Which of the 13 crystals of three elements has a maximum zone-centre phonon frequency without LO shift of 281.2 cm⁻¹, to within 30.0 cm⁻¹? The maximum zone-centre phonon frequency without LO shift is calculated for one candidate at a time with PET-MAD-S 1.6 in UPET. The candidates and their mean nearest-neighbour distance, as found in earlier calculations, are as follows.

```
candidate,structure,mean nearest-neighbour distance (Å)
CuAsS2,Pnma,2.24
MgSiN2,P3m1,1.78
Ca4AlBi,P4mm,3.21
Hf5GeN8,Pm,2.00
LaNbSi2,Pmn2_1,2.64
Sn3TeS2,P-3m1,2.97
Ba3WSe6,Fm-3m,2.82
YIn4N5,R-3m,2.34
La2Pd2Pb,P4/mbm,2.96
Si2GeP4,P2_1/m,2.25
NbSiC2,P6_3mc,1.96
HfV4C3,P6_3/mmc,2.15
KCaI3,P4/mbm,3.23
```

Among crystals of three elements, a larger mean nearest-neighbour distance has mostly gone with a lower maximum zone-centre phonon frequency without LO shift in earlier results. The search uses this to decide which candidate to try. The first candidate is HfV4C3, with a calculated maximum zone-centre phonon frequency without LO shift of 697.6 cm⁻¹. Since the value is too high, Ba3WSe6 is tried next because of its larger mean nearest-neighbour distance of 2.82 Å. Its result is 276.0 cm⁻¹. With this result inside the tolerance, the crystal sought has been found.